For Rb2NiO2 (I4/mmm), the aim is a Debye temperature of 269.2 K, within 3.0 K, and the quantity to be varied is the share of Rb replaced by K. The calculations were carried out at the SevenNet-0+D3(BJ) level in SevenNet. Calculations are, however, available only at 0, 25, 50, 75 and 100 %, so the answer must be drawn from these settings alone.

The first run, at 75 %, gives 255.6 K.
As the value is below the target and the direction is not yet known, a second point is taken at 100 %, giving 267.5 K.
As this is within the tolerance of the target, the search is complete, having required two runs in all.